Finding the strain along [010] under uniaxial stress that gives LiYO2 (P2_1/c) a chosen minimum direct gap

The target is a minimum direct gap of 4.190 eV for LiYO2 (P2_1/c), with a tolerance of 0.004 eV. Runs with PBEsol in Quantum ESPRESSO 7.5 are made at different values of the strain along [010] under uniaxial stress until it is met. Calculations are available only at -3.6, -2.4, -1.2 and 0 %.

Starting at 0 %, the calculation returns 4.218 eV. The opening run, at an outermost setting, returned a value above the target. All remaining candidates lie on one side of it. The search continues with -2.4 %, which gives 4.163 eV. Fitting a straight line through the last two runs suggests about -1.2 %. At -1.2 %, the nearest available setting, the value is 4.191 eV. This meets the target of 4.190 eV within the tolerance. Three runs were needed in total.